Target minimum direct gap of Si2GeN4 (Cc): scan over biaxial strain in the (001) plane

Calculations with PBE in VASP were used to find the biaxial strain in the (001) plane giving Si2GeN4 (Cc) a minimum direct gap of 3.316 eV, within 0.010 eV. Only the settings -3, -2, -1 and 0 % were available for the runs.

A first run at -1 % gave 3.436 eV.

The result exceeded the target, but a single run gave no direction. A second run at -2 % gave 3.504 eV.

A straight line through the last two runs reached the target at about +0.8 %. The nearest setting available, 0 %, gave 3.322 eV.

This was close enough to 3.316 eV, and the search was closed after three runs.